For GeC (wurtzite), we look for the pressure giving a volume per atom of 11.643 Å³, accepting results within 0.020 Å³. The calculations use PBEsol in VASP 6.6.1. Only the settings 0, 1.5, 3 and 4.5 GPa are available for runs in this workflow.

We start at 0 GPa, which gives 11.866 Å³. At this point the result is too high. It is known that pressure lowers the volume per atom, so the search moves to 3 GPa, obtaining 11.683 Å³. The step was not large enough. Going on to 4.5 GPa gives 11.596 Å³. Between 3 GPa and 4.5 GPa, which are neighbours among the available settings, the result passes through 11.643 Å³ without either run landing within the tolerance. The closest result is 11.683 Å³, from 3 GPa. Interpolating linearly gives an estimate of about 3.7 GPa.